The question here is which of 14 crystals of space group P2/m has a shear modulus of 78 GPa, within 5 GPa. The shear modulus is calculated with PET-OMAD-S in UPET, for one candidate at a time. Previous calculations have already established the formation energy of the candidates, and these values are listed here.

```
candidate   formation energy (eV/atom)
Cu3PtSn4                        -0.203
Al6Cu2Ir                        -0.249
Li2ScTaTe4                      -0.808
TaW3                            -0.052
LuScIn2N4                       -0.838
HfTi7N8                         -1.949
TaNbN2                          -1.152
Sc8AlInN10                      -1.764
NaScZn4N4                       -0.395
Y2ScAlN4                        -1.635
NbVMo2                          -0.063
Sc4Ga3InN8                      -1.018
VW3Si8                          -0.475
TiMo2N3                         -0.829
```

Earlier results for crystals of space group P2/m show that those with a higher formation energy mostly have a lower shear modulus. This guides the choice among the candidates.

The search starts with NbVMo2, and the result is 59 GPa. The value is below the target, and the next candidate is therefore Al6Cu2Ir, whose formation energy of -0.249 eV/atom is lower. Its result is 54 GPa. Contrary to the rule of thumb, Al6Cu2Ir takes the result further from the target, which shows that the formation energy is not the only factor at work. We continue the search all the same. Being too low, this points towards a lower formation energy. The candidate VW3Si8, with a formation energy of -0.475 eV/atom, gives 162 GPa. To bring the result down, a crystal with a higher formation energy is chosen, namely NaScZn4N4 at -0.395 eV/atom, and it yields 79 GPa. This time the target is met: NaScZn4N4 gives 79 GPa, found after four runs.